Share of In replaced by Al as a control parameter for the lattice parameter a of Mg5In2 (C2/m)

Aim of this experiment: find the share of In replaced by Al that brings the lattice parameter a of Mg5In2 (C2/m) to 15.526 Å (tolerance 0.020 Å). Method: PBE, as implemented in VASP 6.6.1. In this protocol, the allowed settings are fixed to 0, 25, 50, 75 and 100 %. Intermediate settings cannot be run.

At 50 %, the first calculation gives 15.599 Å. Too high. To learn the direction, we make a second run at 25 %, which yields 15.728 Å. A straight line through the last two runs reaches the target at about 64 %. The nearest available setting is 75 %, which gives 15.531 Å. That is close enough to the target, and no further run is needed.